Finding the biaxial strain in the (0001) plane that gives ZrHf3Mo8 (R3m) the strain normal to the plane we want

Which biaxial strain in the (0001) plane gives ZrHf3Mo8 (R3m) a strain normal to the plane of -1.619 %, to within 0.200 %? We find out by calculating with PBEsol in the unnamed plane-wave code. We can only run calculations at -1.6, -0.8, +0.8 and +1.6 %, so those are the settings we have to work with.

The first run, at -0.8 %, gives 0.844 %. Right now we are too high. Here the physics helps: a crystal that is stretched in a plane usually gets thinner across it. That points us to +0.8 %, which gives -0.827 %. A straight line through our last two results says about +1.56 %. We pick +1.6 %, the setting nearest to it, and get -1.627 %. Close enough: the result sits within the tolerance, so the search ends here.

Here are all the runs we just went through, in the order we made them.

```
strain (%)  normal strain (%)
-0.8                    0.844
0.8                    -0.827
1.6                    -1.627
```